### How to pick, from crystals that contain caesium, a crystal with a chosen minimum direct gap

Here we search 12 crystals that contain caesium for one with a minimum direct gap of 4.01 eV, with a tolerance of 0.10 eV. Each step is a PBEsol calculation in FLEUR for a single candidate. Before these calculations, the crystal structures had been relaxed with a different method, PBE. We already have the mean atomic mass for all the candidates, as listed here.

```
candidate           mean atomic mass (u)
Cs2LiLaCl6 (Fm-3m)                 62.44
CsSnPbBr5 (Fmmm)                  107.29
CsMgCl3 (P6_3/mmc)                 52.71
Cs2RbBiF6 (Fm-3m)                  67.43
Cs2BrCl (C2/m)                     95.29
CsSnPbI5 (Fmmm)                   136.66
Cs2LiLuCl6 (Fm-3m)                 66.04
Cs2InAgCl6 (Fm-3m)                 70.12
Cs2NaBiF6 (Fm-3m)                  61.18
Cs2YAgCl6 (Fm-3m)                  67.53
Cs2LiLaBr6 (Fm-3m)                 89.11
Cs2LiLaI6 (Fm-3m)                 117.31
```

Among crystals that contain caesium, earlier results show that the minimum direct gap is mostly smaller when the mean atomic mass is higher. This guides our choice of candidate.

Starting with Cs2LiLaCl6, we get a minimum direct gap of 4.50 eV.

To bring the value down toward the target, we try Cs2InAgCl6, with a higher mean atomic mass of 70.12 u. The result is 0.91 eV.

Too low. The next candidate should have a lower mean atomic mass, so we take Cs2LiLuCl6, at 66.04 u, and get 5.23 eV.

The result is above the target. Following the rule of thumb, we move to a higher mean atomic mass and choose Cs2YAgCl6 (67.53 u), which gives 3.99 eV.

We are now close enough to the target of 4.01 eV, and this crystal is the one we wanted.